Crystals that contain sulfur screened by band gap

We look for a band gap of 2.10 eV, within 0.10 eV, among 10 crystals that contain sulfur. The band gap is calculated with PBEsol+D3 in GPAW, one candidate at a time. The geometry of each crystal was relaxed earlier, using PBEsol.

The table below gives the known mean atomic mass of each candidate.

<table>
<tr><th>candidate</th><th>structure</th><th>mean atomic mass (u)</th></tr>
<tr><td>CdTe4S</td><td>Pmn2_1</td><td>109</td></tr>
<tr><td>CdZnS2</td><td>P3m1</td><td>60</td></tr>
<tr><td>AlGaS3</td><td>C2/m</td><td>39</td></tr>
<tr><td>Zn3CdSe2S2</td><td>Cmm2</td><td>66</td></tr>
<tr><td>Si3SnSe4S4</td><td>P1</td><td>54</td></tr>
<tr><td>CdSO4</td><td>Pmn2_1</td><td>35</td></tr>
<tr><td>Zn2TeS</td><td>R3m</td><td>73</td></tr>
<tr><td>La2SO2</td><td>P-3m1</td><td>68</td></tr>
<tr><td>CuInS2</td><td>I-42d</td><td>61</td></tr>
<tr><td>SiSeS</td><td>P1</td><td>46</td></tr>
</table>

We can lean on earlier results for crystals that contain sulfur. In those, crystals with a higher mean atomic mass mostly had a smaller band gap. The choice follows this trend.

We start with Zn2TeS. The result is 0.27 eV.

That is too low. So next we pick a crystal with a lower mean atomic mass: AlGaS3, at 39 u. It gives 0.76 eV.

This is too low, so we go to a crystal with a lower mean atomic mass. That is CdSO4, with 35 u. Its result is 3.13 eV.

So far the results point to a window. The wanted crystal should have its mean atomic mass between 35 u and 39 u. That follows from the data and from the rule we searched by. But no untried candidate sits in that window, so the search closes empty. Closest so far: CdSO4, with 3.13 eV.